Using LDA (VWN) in FLEUR, I calculated the minimum direct gap for one candidate at a time, to find which of 16 crystals that contain zinc reaches 3.48 eV within 0.10 eV. Before these calculations, the structures were relaxed with PBE.

Each candidate's mean atomic mass, known in advance, is given below:

```
candidate           mean atomic mass (u)
MgZnO2 (P3m1)                      30.42
ZnO (wurtzite)                     40.69
MgZnTe2 (P3m1)                     86.22
MgZn5S6 (P3m1)                     45.30
Sr2ZnMoO6 (Fm-3m)                  43.26
Sc2ZnO4 (R3m)                      31.33
ZnTe (wurtzite)                    96.49
Y2ZnO4 (R3m)                       43.88
Zn2GeSnO6 (R3)                     41.81
ZnO (rock salt)                    40.69
Li6ZnO4 (P4_2/nmc)                 15.55
ZnCdSe2 (P-4m2)                    83.93
ZnS (wurtzite)                     48.72
La2ZnP2Te (P-6m2)                  88.79
MgZnTe2 (P-4m2)                    86.22
Mg5ZnO6 (P2/m)                     23.57
```

For crystals that contain zinc, earlier results indicate that the minimum direct gap is mostly smaller where the mean atomic mass is higher. The choice of candidates followed this. The first candidate was ZnS, for which the minimum direct gap came out as 1.82 eV. That is too low, so I took a crystal with a lower mean atomic mass next: Mg5ZnO6, with a mean atomic mass of 23.57 u. It gave 3.53 eV. That result identifies the crystal I was looking for, and no further candidates were examined.